### Elastic constant C11 across a set of crystals of space group Fm-3m

We search 10 crystals of space group Fm-3m for an elastic constant C11 of 267.53 GPa, within 10.00 GPa, calculating one candidate at a time with MACE-MPA-0 in MACE. The following table gives each candidate with its volume per atom, taken from earlier calculations.

```
candidate  volume per atom (Å³)
LuScAl2O6                  9.70
BaSrPb2O6                 16.12
NaSr2ClO6                 12.16
Sr2FeRuO6                 12.54
Ba2ZrNbO6                 14.86
Mg7Zr                     22.84
Ba2LiBrO6                 13.59
CsLaTa2O6                 13.79
KLaTi2O6                  12.09
AlFe6SnC2                 11.10
```

Since earlier results for crystals of space group Fm-3m mostly pair a larger volume per atom with a lower elastic constant C11, the candidates are chosen accordingly. Starting with Ba2LiBrO6, the result is 118.67 GPa. Being below the target, this calls for a smaller volume per atom. LuScAl2O6, at 9.70 Å³, gives 405.93 GPa. From a straight line through the two latest results, the target corresponds to a volume per atom of roughly 11.57 Å³. Among the remaining crystals, AlFe6SnC2 (11.10 Å³) is closest. Its result is 374.33 GPa. This is too high, so a crystal with a larger volume per atom is next: Sr2FeRuO6, with a volume per atom of 12.54 Å³. It gives 265.35 GPa. The crystal matches the target value 267.53 GPa within the tolerance, which ends the search.